This search uses PBEsol in VASP to find out at which pressure the maximum zone-centre phonon frequency without LO shift of LaCd (CsCl type) comes to 115.8 cm⁻¹, within 0.6 cm⁻¹. The available settings are limited to 0, 1, 2 and 3 GPa.

First up is 0 GPa, giving 104.4 cm⁻¹. Run one used an extreme setting, and its value was too low. That leaves settings on one side only, and 1 GPa comes next, giving 108.5 cm⁻¹. Drawing a straight line through the last two results puts the target near 2.8 GPa. We run the nearest available setting, 3 GPa, and get 115.7 cm⁻¹. This result is within tolerance, and the search is done.